At which strain along [100] under uniaxial stress does the density of Na2TaBiO6 (P4/mmm) reach 6.424 g/cm³, within 0.010 g/cm³? We answer this with MACE-MPA-0 calculations in MACE 0.3.16. Calculations can be done at -2, -1, 0, +1 and +2 % only.

The first run, at 0 %, gives 6.468 g/cm³. So far the value is too high. We know that stretching a crystal usually lowers its density. The search therefore moves to +2 % and obtains 6.371 g/cm³. A straight line through the last two runs reaches the target at about +0.9 %. The nearest available setting is +1 %. It gives 6.420 g/cm³. This lies within the tolerance. The search stops here, after three runs.